Searching crystals that contain tellurium for a crystal with a chosen transverse speed of sound

Calculations with MACE-MPA-0 in MACE 0.3.16, one candidate at a time, are used to find which of 11 crystals that contain tellurium has a transverse speed of sound of 1.812 km/s, allowing 0.030 km/s.

Each candidate's mean nearest-neighbour distance has been calculated before, and those values are collected below.

| candidate | structure | mean nearest-neighbour distance (Å) |
|---|---|---|
| B2TeC | I-42d | 1.8718 |
| Zn2TeS | R3m | 2.4389 |
| AuSbTe2 | R3m | 2.9005 |
| Zn2TeSe | P3m1 | 2.5411 |
| SnPb3Te4 | Pm-3m | 3.2634 |
| LaTeO | Cmce | 2.5686 |
| Cd6TeSe4S | Cm | 2.6709 |
| PtSn3Te8 | P-3m1 | 2.8631 |
| CdCoTe2 | P-4m2 | 2.6299 |
| Y4TeSeO4 | Cmmm | 2.4657 |
| Ba3Zr2Te7 | I4/mmm | 3.0298 |

Past results for crystals that contain tellurium suggest that a larger mean nearest-neighbour distance mostly comes with a lower transverse speed of sound. The search leans on that tendency when picking candidates.

The calculation begins with CdCoTe2 and returns 1.493 km/s.

The result falls short, which calls for a crystal with a smaller mean nearest-neighbour distance. The choice falls on Zn2TeSe, at 2.5411 Å, and the calculation gives 2.035 km/s.

Drawing a straight line through the two latest results suggests a mean nearest-neighbour distance of roughly 2.5776 Å. The nearest remaining candidate is LaTeO, at 2.5686 Å, which yields 1.828 km/s.

The search ends with LaTeO, which gives 1.828 km/s, close enough to 1.812 km/s, after three runs in all.